### A search among crystals that contain lanthanum for a chosen elastic constant C13

Among 9 crystals that contain lanthanum, I wanted to find one with an elastic constant C13 of 18.4 GPa, allowing 2.0 GPa. Rather than calculating all of them, I computed the elastic constant C13 with MACE-MPA-0 in MACE 0.3.16 for one candidate after another. The table below gives the volume per atom for each candidate, as obtained in earlier calculations.

| candidate | structure | volume per atom (Å³) |
|---|---|---|
| La3PrCl4O4 | I4mm | 19.4 |
| La2CuP2Se | P-6m2 | 30.9 |
| LaLuBiSb | R3m | 32.5 |
| La2HfN2O2 | P-6m2 | 16.4 |
| LaTiAl2O6 | P-3m1 | 11.7 |
| LaAl2BO6 | R32 | 10.3 |
| NaLaPb2O6 | P4/mmm | 15.3 |
| BaLaBi | I4/mmm | 39.9 |
| La2AgAu4Sn | R-3m | 23.6 |

In earlier results for crystals that contain lanthanum, the volume per atom and the elastic constant C13 have mostly moved in opposite directions, a larger volume per atom going with a lower elastic constant C13. I follow this trend in picking the next candidate.

The first candidate is LaLuBiSb, with an elastic constant C13 of 37.8 GPa.

As the value is too high, I went on to BaLaBi, whose volume per atom of 39.9 Å³ is larger. The calculation gives 17.2 GPa.

With this, I have found the crystal sought. The search took two runs.